Calculations with PET-MAD-S 1.6 in UPET 0.3.1 are used to find out which share of In replaced by Al brings the Poisson's ratio of In2SbP (Cm) to 0.2897, to within 0.0010. Only a fixed set of settings is available for the runs, namely 0, 25, 50 and 75 %.

The first run, at 75 %, gives 0.2741. Since the first result was too low and it came from the setting at the very end of the range, the search had to move in the only direction left. This led to 50 %, which gave 0.2849. The change went the right way without reaching the target. Going further, to 0 %, gives 0.2949. From the last two runs, a straight line would reach the target near 26 %. Since the nearest available setting is 25 %, the next run uses it and gives 0.2892. This meets the target of 0.2897 within the tolerance, and the search ends.